# A search for a wanted density among crystals that contain silicon

This search covers 14 crystals that contain silicon. The target density is 3.53 g/cm³, with a tolerance of 0.10 g/cm³. One candidate at a time is calculated with PBE, using VASP 6.6.1.

The following table gives one known value per candidate, the mean atomic mass.

\begin{tabular}{lrr}
\hline
candidate & structure & mean atomic mass (u) \\
\hline
YSi6 & R-3m & 37 \\
Si4Ge & Im-3m & 37 \\
Si3Sn4 & R32 & 80 \\
Si5O & F-43m & 26 \\
Si3C4 & P-43m & 19 \\
SiSbS3 & cubic perovskite & 49 \\
TaSiO4 & F-43m & 46 \\
Al2SiF2 & P6\_3/mmc & 24 \\
Ti7Si & Fm-3m & 45 \\
WSi4 & Ccce & 59 \\
Si3As2 & Pm-3m & 47 \\
CoSi & P6/mmm & 44 \\
Si4Sn & Im-3m & 46 \\
SiSn2 & P6/mmm & 89 \\
\hline
\end{tabular}

We use a rule from earlier results for crystals that contain silicon. In these crystals, the density mostly rises with the mean atomic mass. So a higher mean atomic mass points to a higher density.

The search begins with Si3C4, which gives 2.56 g/cm³. This result is too low. A crystal with a higher mean atomic mass is tried next. That is Si5O, with a mean atomic mass of 26 u. It gives 2.98 g/cm³. The value is too low. We therefore choose a crystal with a higher mean atomic mass. That crystal is YSi6, with 37 u. It gives 3.58 g/cm³. The value meets the target of 3.53 g/cm³. The search ends with this crystal.